### Locating a target band gap among crystals that contain chlorine

Among 9 crystals that contain chlorine, the search is for one with a band gap of 5.6 eV within 0.2 eV, using PBEsol calculations in Quantum ESPRESSO, one candidate at a time. For each candidate, the formation energy is already known from earlier calculations:

```json
[
  {"candidate": "Cs4Sb3Cl3 (Cm)", "formation energy (eV/atom)": -1.05},
  {"candidate": "MnZnCl2F2 (Cmmm)", "formation energy (eV/atom)": -1.63},
  {"candidate": "YZrHCl (R3m)", "formation energy (eV/atom)": -0.79},
  {"candidate": "Na2CdCl4 (Pbam)", "formation energy (eV/atom)": -1.55},
  {"candidate": "Li6PClO5 (F-43m)", "formation energy (eV/atom)": -2.25},
  {"candidate": "BaCaCl2F2 (R3m)", "formation energy (eV/atom)": -3.15},
  {"candidate": "AgBiTeCl2 (Cmcm)", "formation energy (eV/atom)": -0.52},
  {"candidate": "CaCl2 (fluorite)", "formation energy (eV/atom)": -2.44},
  {"candidate": "K4NaCl5 (I4/m)", "formation energy (eV/atom)": -1.96}
]
```

Among crystals that contain chlorine, a higher formation energy has mostly gone with a smaller band gap in earlier results. The choice of candidates follows this trend.

The first candidate is MnZnCl2F2, with a band gap of 0.7 eV.

Too low. Next comes BaCaCl2F2, whose formation energy is lower, at -3.15 eV/atom, and its result is 5.6 eV.

With this result, the crystal sought has been found.